### Finding the pressure that gives GaIn3Cu4O8 (P2/m) a chosen lattice parameter c

Using PBEsol in VASP, I searched for the pressure at which GaIn3Cu4O8 (P2/m) has a lattice parameter c of 11.5234 Å, with a tolerance of 0.0030 Å. Only a fixed set of settings was available for the calculations, namely 0, 3, 6 and 12 GPa, so the answer has to be one of these.

I started at 6 GPa, which gives 11.4863 Å. It is known that pressure usually shortens the lattice parameters. As the result up to this point was too low, this pointed towards 3 GPa, which gave 11.5037 Å. A linear estimate based on the last two runs gives about −0.4 GPa. The nearest available setting is 0 GPa, and there the result is 11.5230 Å. This is close enough to 11.5234 Å to meet the tolerance, and so the search ended.